Matching a wanted density among crystals of two elements

Among 12 crystals of two elements, one is sought whose density is 3.55 g/cm³, within 0.10 g/cm³. Each candidate is calculated in turn, using revPBE in ABINIT. For each candidate, the known mean atomic mass is listed below.

```
candidate    structure  mean atomic mass (u)
AlAs       zinc blende                    51
InP        zinc blende                    73
TiO2          fluorite                    27
InN        zinc blende                    64
GaP          rock salt                    50
CaSi2             R-3m                    32
Y2O3            P6/mmm                    45
InAs       zinc blende                    95
BN         zinc blende                    12
InSb       zinc blende                   118
ZrO2          fluorite                    41
GeO2             Fd-3m                    35
```

Earlier results for crystals of two elements show that those with a higher mean atomic mass mostly have a higher density. This guides the choice.

InP is the first candidate. Its density is 4.49 g/cm³.

This is too high. So the next candidate should have a lower mean atomic mass. It is AlAs, with a mean atomic mass of 51 u. It gives 3.55 g/cm³.

This is the crystal that was looked for. The search ends here.